### A search over crystals that contain lanthanum for a chosen maximum zone-centre phonon frequency without LO shift

The task is to find, among 11 crystals that contain lanthanum, a crystal whose maximum zone-centre phonon frequency without LO shift is 161 cm⁻¹ to within 30 cm⁻¹. Each candidate is calculated in turn with PBEsol, using VASP 6.6.1. Before starting, we gather the bulk modulus of each candidate from earlier calculations in the following table.

| candidate | structure | bulk modulus (GPa) |
|---|---|---|
| LaPO4 | I4_1/amd | 124.24 |
| LaMg2Te3F | P-6m2 | 60.37 |
| LaP | NiAs type | 71.62 |
| La2MgSiO6 | R-3 | 177.69 |
| LaIn3 | Cu3Au type | 58.58 |
| LaAlO3 | Imma | 196.27 |
| La2O3 | R-3 | 93.98 |
| LaMg2TaO6 | R-3 | 157.49 |
| LaIn2N3 | P-3m1 | 151.88 |
| LaYSi2O7 | C2 | 127.66 |
| La3Sn | Cu3Au type | 48.45 |

We can guide the search with a trend seen in earlier results for crystals that contain lanthanum: where the bulk modulus is higher, the maximum zone-centre phonon frequency without LO shift is mostly higher as well. The calculation for LaP, our first candidate, yields 275 cm⁻¹. Since we are above the target, the next candidate should have a lower bulk modulus. We choose LaIn3, whose bulk modulus is 58.58 GPa, and get 146 cm⁻¹. With this result the search is over, because this crystal is the one being sought.